The question addressed here is which strain along [010] under uniaxial stress gives FeNi2Ir (Pmm2) a mean nearest-neighbour distance of 2.5365 Å, with a tolerance of 0.0008 Å. The answer is obtained from MACE-MPA-0 calculations in MACE. Calculations are available only at the following settings: 0, +0.5, +1 and +1.5 %.

The first run, at 0 %, gives 2.5431 Å. With the first run placed at the limit of the range and its value above the target, the choice of direction is fixed. The workflow proceeds to +0.5 %, for which the result is 2.5388 Å. The straight line through the two latest results crosses the target at about +0.77 %. Accordingly, the next run is made at +1 %, the closest available setting. It gives 2.5346 Å. The target of 2.5365 Å lies between the results for +0.5 % and +1 %, which are neighbouring settings, but neither result is within the tolerance. The closer of the two is +1 %, with 2.5346 Å. Linear interpolation between the two results places the target at about +0.77 %.

For reference, all runs described above are summarised below in chronological order.

```
strain (%)  mean nearest-neighbour distance (Å)
0                                        2.5431
0.5                                      2.5388
1                                        2.5346
```